The task is to find, among 13 crystals of space group F-43m that contain oxygen, a crystal whose band gap is 3.13 eV, to within 0.10 eV. Each candidate is calculated in turn with PBE in FLEUR MaX-R8.1. Each candidate's mean atomic mass is known in advance. The values are as follows.

\begin{tabular}{lr}
\hline
candidate & mean atomic mass (u) \\
\hline
BaSrMgWO6 & 53 \\
CaMgRh4O8 & 43 \\
BaZrSnPbO6 & 65 \\
NaLiZr4O8 & 37 \\
SrLaNbZnO6 & 48 \\
BaSrTiSnO6 & 49 \\
MgZn4O8 & 32 \\
NaLiTi4O8 & 25 \\
BaNaTiBiO6 & 51 \\
MgCdCo4O8 & 36 \\
SrLaZnSbO6 & 51 \\
MgZnGa4O8 & 35 \\
MgMn4O8 & 29 \\
\hline
\end{tabular}

The choice is guided by earlier results for crystals of space group F-43m that contain oxygen. In these, a higher mean atomic mass mostly comes with a larger band gap.

Our first choice is NaLiTi4O8, and its band gap turns out to be 0.00 eV.

As the value falls short of the target, a crystal with a higher mean atomic mass is chosen next. This is BaSrMgWO6, at 53 u, and the result is 2.89 eV.

Below the target: a higher mean atomic mass is needed, and BaZrSnPbO6, at 65 u, gives 3.08 eV.

This crystal therefore meets the target, and the search stops after three runs.